Calculations with r2SCAN+D3(BJ) in the unnamed code search 12 silicon-doped crystals for a substitution energy of 9.62 eV, within 0.40 eV, one candidate at a time.

The following table reports the change in volume per atom of each candidate as known from earlier calculations.

| candidate | crystal structure | defect | change in volume (%) |
|---|---|---|---|
| Al5As2P3 | I-4m2 | Si-doped, cell of 50 atoms | -0.643 |
| GaInAs2 | R3m | Si-doped, cell of 28 atoms | 0.404 |
| Y2CS | R-3m | Si-doped, cell of 28 atoms | 3.245 |
| Sb2TeSe2 | R3m | Si-doped, cell of 35 atoms | -1.239 |
| LiTaO3 | R3c | Si-doped, cell of 40 atoms | 3.967 |
| ZnS | P6_3mc | Si-doped, cell of 48 atoms | 0.542 |
| Al3Ga5Se8 | P3m1 | Si-doped, cell of 64 atoms | -0.267 |
| SrTiO3 | I4/mcm | Si-doped, cell of 40 atoms | 5.136 |
| Ti8C5 | R-3m | Si-doped, cell of 26 atoms | 3.703 |
| ZnGeAs2 | I-42d | Si-doped, cell of 40 atoms | -0.478 |
| GaIn3Se3S | P3m1 | Si-doped, cell of 32 atoms | 0.010 |
| Al3B2AsP4 | R3m | Si-doped, cell of 40 atoms | -0.185 |

Earlier results for silicon-doped crystals show that those with a larger change in volume per atom mostly have a higher substitution energy, and this guides the choice of the next candidate. For the first candidate, Si-doped Y2CS, the calculation gives 0.84 eV. That is too low, so the next candidate has a larger change in volume per atom: Si-doped SrTiO3, at 5.136 %. It gives 11.06 eV. Too high, so we pick a crystal with a smaller change in volume per atom. The choice is Si-doped LiTaO3, at 3.967 %, which gives 9.66 eV. This matches the target of 9.62 eV, and the search stops after three runs.